For Ba3SrMo4O16 (P1), the biaxial strain in the (010) plane is sought at which the volume per atom equals 15.7 Å³ to within 0.1 Å³. The calculations employ PBEsol and were run in the unnamed code. The runs are restricted to -0.75, 0, +0.75 and +1.5 %, and no other settings are available.

The initial run was made at +1.5 % and produced 16.1 Å³.

It is established that stretching a crystal usually gives it more volume. Given that the value so far is too high, the next setting to examine is +0.75 %, and its result is 16.0 Å³.

As the last step did not go far enough, though in the right direction, the next setting was 0 %. It produced 15.9 Å³.

The last step went in the right direction but not far enough, so the next run was made further on, at −0.75 %. It gave 15.7 Å³.

This lies within the tolerance of the target, and the search is concluded after four runs.